### Finding the share of Ga replaced by Al at which Ga3SbAs2 (Imm2) reaches a target band gap

To find the share of Ga replaced by Al at which the band gap of Ga3SbAs2 (Imm2) is 0.91 eV, within 0.06 eV, I ran a series of calculations with PBE in GPAW 26.7.0. I should add that I can only run the calculations at 0, 33.3, 50, 83.3 and 100 % and at nothing in between.

To begin with I tried 100 %, which gave 1.14 eV.

With the first run at the very end of the range and its value too high, there was just one direction left to go. 83.3 % came next and gave 0.88 eV.

Since this lies within the tolerance, the search was complete after two runs.